# Which of the crystals of three elements has the wanted band gap

Task: pick out, from 10 crystals of three elements, one with a band gap of 1.01 eV (within 0.09 eV). The band gap comes from B3PW91 runs in PySCF 2.15.1, one crystal per run. Before these calculations, each crystal structure had been relaxed with r2SCAN. For each candidate we already have the mean atomic mass:

\begin{tabular}{lr}
\hline
candidate & mean atomic mass (u) \\
\hline
AlB3Sb4 (P-43m) & 68.3 \\
SiGeSn2 (P-4m2) & 84.5 \\
K4CdP2 (R-3m) & 47.2 \\
Ba3SnO (Pm-3m) & 109.3 \\
Cd2TeS (P-4m2) & 96.1 \\
PbTiO3 (cubic perovskite) & 60.6 \\
Al4SbP3 (Amm2) & 40.3 \\
BaZrO3 (cubic perovskite) & 55.3 \\
Ru4Si3Ge (R3) & 70.1 \\
In4As3P (Amm2) & 89.4 \\
\hline
\end{tabular}

Earlier results for crystals of three elements show a pattern. Those with a higher mean atomic mass mostly have a smaller band gap. This guides our choice.

Start with PbTiO3. The calculated band gap is 2.96 eV.

Too high. The next candidate should have a higher mean atomic mass. We take In4As3P (89.4 u), which gives 0.78 eV.

The last two results, joined by a straight line, point to a mean atomic mass of roughly 86.4 u. Next: SiGeSn2 (84.5 u), result 1.00 eV.

This crystal meets the target of 1.01 eV. The search is complete.